For RuSi (CsCl type), the strain along [001] under uniaxial stress is varied until the maximum zone-centre phonon frequency without LO shift comes to 225.47 cm⁻¹ within 1.00 cm⁻¹. Runs use VASP with RPBE. The available settings are -4.5, -3, -1.5 and 0 %. Runs at other settings are not possible.

A first run at 0 % yields 216.36 cm⁻¹. Result of the first run, at the edge of the range: too low. The search therefore moves to the only side left and runs -1.5 %, obtaining 225.73 cm⁻¹. This meets the target 225.47 cm⁻¹ within the tolerance. The search ends here, after two runs.